## Search among crystals of space group P-3m1 that contain carbon for a target bulk modulus

This page records a search among 12 crystals of space group P-3m1 that contain carbon for a bulk modulus of 342 GPa, within 5 GPa. Each candidate is calculated in turn with PET-MAD-S 1.6 in UPET 0.3.1. From earlier calculations, the following values of mean nearest-neighbour distance are available for the candidates:

```
candidate   mean nearest-neighbour distance (Å)
Ta2NbC3                                    2.23
Hf3CN2                                     2.26
SiC5                                       1.58
TiNb2C3                                    2.21
TiV2C3                                     2.10
Ti3CN2                                     2.12
Zr3CN2                                     2.30
Hf3TiAl2C2                                 2.39
TiAlMoC                                    2.27
Hf2TaC3                                    2.27
Zr4Al2CN                                   2.46
Si2C                                       1.94
```

Among crystals of space group P-3m1 that contain carbon, a larger mean nearest-neighbour distance has mostly been found together with a lower bulk modulus in earlier results. The choice of the next candidate was guided by this.

The search is started with Si2C. Its bulk modulus is found to be 133 GPa. With the result below the target, SiC5 is calculated next, as its mean nearest-neighbour distance of 1.58 Å is smaller. This yields 343 GPa. Since the result lies within the tolerance of the target, the search among the crystals is ended here, after two runs.